My goal was a volume per atom of 22.1 Å³ for CaCd2P2 (P-3m1), within 0.1 Å³, by adjusting the biaxial strain in the (0001) plane. I did the calculations in UPET 0.3.1 at the PET-MAD-S 1.6 level. Any run I do has to be at one of -2, -1, 0, +1 and +2 %, as no other settings are possible.

I began with 0 %, which gave 22.4 Å³.

The last result was too high, and since stretching a crystal usually gives it more volume, −2 % was the sensible next setting. That run gave 21.8 Å³.

The last two runs, joined by a straight line, point to about −1.0 %. I went with −1 %, the closest I could do, which gave 22.1 Å³.

This is close enough to 22.1 Å³, and the search ended with that run.